Here we look for a crystal with a formation energy of -2.484 eV/atom, within 0.100 eV/atom, among 9 crystals that contain titanium. One candidate at a time is calculated with vdW-DF-C09 using SIESTA. Here is the mean nearest-neighbour distance of every candidate, taken from earlier calculations:

| candidate | mean nearest-neighbour distance (Å) |
|---|---|
| MgTiO3 (P4mm) | 1.891 |
| ZrTiC2 (Pmmn) | 2.207 |
| Ti2Al6CuPt3 (Cmmm) | 2.707 |
| Ti5Ru3 (P4/mmm) | 2.633 |
| TiNbPb2O6 (P4/mmm) | 2.138 |
| ZrTiGe2 (Pmn2_1) | 2.636 |
| Ba2ZrTiO6 (Fm-3m) | 2.175 |
| TiGe2O6 (C2/c) | 1.784 |
| Sr2HfTiO6 (C2/m) | 2.087 |

Among crystals that contain titanium, those with a larger mean nearest-neighbour distance have mostly shown a higher formation energy in earlier results. That rule guides the choice here.

We begin with Ti5Ru3. Its calculated formation energy is -0.617 eV/atom. Because the result is too high, we choose TiNbPb2O6, whose mean nearest-neighbour distance of 2.138 Å is smaller. Its result is -2.475 eV/atom. At -2.475 eV/atom, TiNbPb2O6 meets the target, and the search is complete after two runs.